# Finding the biaxial strain in the (001) plane that gives SiC (zinc blende) a chosen volume per atom

The target is a volume per atom of 10.611 Å³ for SiC (zinc blende), within 0.030 Å³, and the variable to adjust is the biaxial strain in the (001) plane. Each run was a calculation with Tersoff in LAMMPS 22 Jul 2025. Because the available runs cover just -2, -1, 0, +1 and +2 %, the question can only be answered to the resolution of these settings.

A first run was made at -2 %, and the result is 10.098 Å³. It is known that stretching a crystal usually gives it more volume. As the result up to this point was too low, this pointed towards -1 %, which gave 10.226 Å³.

A straight line through the last two runs reaches the target at about +2.0 %. The nearest available setting is +2 %, which gives 10.614 Å³. As this falls within the tolerance, no further runs were needed.